### Worked exercise: searching crystals of three elements for a given maximum zone-centre phonon frequency without LO shift

The task is to find, among 8 crystals of three elements, one whose maximum zone-centre phonon frequency without LO shift is 322.26 cm⁻¹ to within 7.00 cm⁻¹. Each candidate is calculated in turn with AM05 in SIESTA 5.4.2. We start from known values. The bulk modulus of each candidate has been calculated before, and the table shows the results.

| candidate | structure | bulk modulus (GPa) |
|---|---|---|
| LiGa2Pd | Heusler | 90.86 |
| Cu2PbS2 | I4/mmm | 79.47 |
| MoSiAs | P4/nmm | 175.60 |
| BaClF | P4/nmm | 47.01 |
| MgSn2Bi2 | R-3m | 43.15 |
| YAlN2 | P4/mmm | 181.90 |
| Mg3ZnSe4 | P-43m | 51.03 |
| CdCuS2 | P3m1 | 66.15 |

For crystals of three elements, earlier results suggest that the maximum zone-centre phonon frequency without LO shift tends to be higher when the bulk modulus is higher. We let this guide the search. A calculation for YAlN2 comes first and yields 608.41 cm⁻¹. Too high. We therefore choose CdCuS2, whose bulk modulus is lower (66.15 GPa), and find 316.87 cm⁻¹. This crystal meets the requirement, and we stop here after two runs.